### Screening of crystals that contain oxygen for a target band gap

It is to be found which of 11 crystals that contain oxygen reaches a band gap of 4.099 eV to within 0.100 eV. For this, WC calculations in Quantum ESPRESSO are run on one candidate at a time. Prior to these calculations, all structures were relaxed with PBEsol.

Each candidate is listed below with its mean atomic mass, which was known beforehand.

| candidate | structure | mean atomic mass (u) |
|---|---|---|
| ZrHfO4 | R-3m | 55.6 |
| Na8HfO6 | R-3 | 30.6 |
| Al2O3 | R3m | 20.4 |
| CaSn3Pb2O9 | P4mm | 63.6 |
| Bi4BrNO4 | C2/m | 99.4 |
| Ba2SnO4 | I4/mmm | 65.3 |
| NbAlO4 | P2_1 | 30.6 |
| Al2GeSnO6 | R3 | 34.1 |
| LiNbO3 | R3c | 29.6 |
| La2TiGaO6 | P4/mmm | 49.1 |
| K8TiPbO8 | P1 | 38.7 |

For crystals that contain oxygen, it is known from earlier results that a higher mean atomic mass mostly goes with a smaller band gap. Candidates are chosen with this in mind.

A first calculation was made for Ba2SnO4, giving 2.703 eV. Since the result was too low, K8TiPbO8 was chosen next for its lower mean atomic mass of 38.7 u. A value of 1.956 eV was obtained. The result for K8TiPbO8 moved away from the target, against the rule of thumb, so the mean atomic mass is evidently not all that counts. The search was continued. To bring the result up, a candidate with a lower mean atomic mass is needed. The next calculation is for Al2O3, with a mean atomic mass of 20.4 u, and gives 4.075 eV. This is the crystal that was looked for, and no further candidates are examined. In total, three runs were required.